### Adjusting biaxial strain in the (0001) plane to set the density of PtSe2 (CdI2 type)

The question was at which biaxial strain in the (0001) plane the density of PtSe2 (CdI2 type) reached 9.752 g/cm³, within 0.010 g/cm³. It was answered with PBE+D3(BJ) calculations in VASP 6.6.1. Runs were available for 0, +1, +2 and +3 %, and only for these.

The run at +1 % came first and yielded 9.813 g/cm³.

The result up to this point was too high, and stretching a crystal usually lowers its density. The search accordingly moved to +2 %, where the value was 9.746 g/cm³.

With this the target of 9.752 g/cm³ was met within the tolerance, and the search stopped.

Interpolated between the runs, exactly 9.752 g/cm³ would have been reached at about +1.91 %.